We look for the thickness of a hydrogen-capped film with (10-10) faces that brings the electron affinity of SiGe (R-3m) to 3.044 eV, allowing a deviation of 0.020 eV. Each run uses PBEsol in SIESTA. All crystal structures had first been relaxed with PBE, and the calculations start from these. Keep in mind that the crystal can be computed at 3.4, 4.6, 5.7 and 6.9 Å only.

The search begins with a run at 3.4 Å, which gives 2.941 eV. Next comes 4.6 Å, which gives 3.051 eV. It is chosen because the first run, made at the extreme setting, gave a value that was too low, so only settings on the opposite side are left to try. No more runs are needed, since this result is within the tolerance of the target.